## Finding a match for a given density of states near the Fermi level in films with (10-10) faces

Task: find which of 11 films with (10-10) faces has a density of states near the Fermi level of 0.365 states/eV per atom, within 0.030 states/eV per atom. The density of states near the Fermi level is calculated for one candidate at a time, with r2SCAN in the unnamed code.

From earlier calculations, the mean nearest-neighbour distance of every candidate is known. It is listed below.

| candidate | crystal structure | film | mean nearest-neighbour distance (Å) |
|---|---|---|---|
| Ti3Mo3C2N4(10-10) | – | 7 Å, C at the surface | 2.077 |
| YMgAg(10-10) | P-62m | 19.6 Å | 2.913 |
| Cr2CuAg3O4(10-10) | – | 10 Å, Cu at the surface | 2.013 |
| Ta2NbC3(10-10) | P-3m1 | 11.0 Å | 2.117 |
| ThAlRh(10-10) | P-62m | 6.1 Å | 2.683 |
| Y(10-10) | hcp | 12.5 Å | 3.497 |
| ThRh2(10-10) | P6_3/mmc | 16.2 Å | 2.708 |
| AuSn(10-10) | NiAs type | 11.3 Å | 2.810 |
| Nb2Al3Ni(10-10) | P6_3/mmc | 4.4 Å | 2.510 |
| Nb2N3(10-10) | P-3m1 | 7.8 Å | 1.803 |
| TaVC2(10-10) | R-3m | 5.3 Å | 1.957 |

Earlier results on films with (10-10) faces are used here. In that group, the density of states near the Fermi level is mostly higher where the mean nearest-neighbour distance is larger.

Start: AuSn(10-10), with a density of states near the Fermi level of 0.478 states/eV per atom.

Too high. We choose ThRh2(10-10), with a smaller mean nearest-neighbour distance of 2.708 Å. It gives 0.545 states/eV per atom.

The run on ThRh2(10-10) did not follow the mean nearest-neighbour distance trend. The result moved away from the target. The search goes on. Since the value exceeded the target, Nb2Al3Ni(10-10), with a smaller mean nearest-neighbour distance of 2.510 Å, was calculated next, yielding 0.763 states/eV per atom.

Nb2Al3Ni(10-10) breaks the rule of thumb. Its result is further from the target, so the mean nearest-neighbour distance alone is not enough. The search continues. To lower the result, a crystal with a smaller mean nearest-neighbour distance is selected: Cr2CuAg3O4(10-10) (2.013 Å). Its calculation yields 0.240 states/eV per atom.

By a straight line through the last two results, the target lies near 2.132 Å in mean nearest-neighbour distance. Ta2NbC3(10-10) is closest at 2.117 Å. It gives 0.351 states/eV per atom.

This is the crystal in question, and the search is done.